The net spin moment per atom across crystals of space group F-43m and the crystal closest to a target

We are looking among 8 crystals of space group F-43m for one with a net spin moment per atom of 0.442 μB, give or take 0.020 μB. Each candidate is calculated separately with PBEsol in SIESTA. Earlier calculations give the mean nearest-neighbour distance of each candidate. The table below lists them.

| candidate | mean nearest-neighbour distance (Å) |
|---|---|
| Ti4MnFeO8 | 1.9830 |
| FeMo4Se8 | 2.4328 |
| AlMo4Se8 | 2.4468 |
| Cr4AlCuS8 | 2.2997 |
| GaMo4Se8 | 2.4534 |
| MnZnBe4 | 2.2433 |
| AlMo4S8 | 2.3171 |
| Ti4FeCoO8 | 1.9651 |

The choice follows a trend seen for crystals of space group F-43m. Earlier results show that a larger mean nearest-neighbour distance mostly comes with a smaller net spin moment per atom.

We start with GaMo4Se8: 0.067 μB. Below the target, so a smaller mean nearest-neighbour distance is next: MnZnBe4 with 2.2433 Å. Result: 0.448 μB. That is close enough to 0.442 μB. This crystal is the answer, and the search took two runs.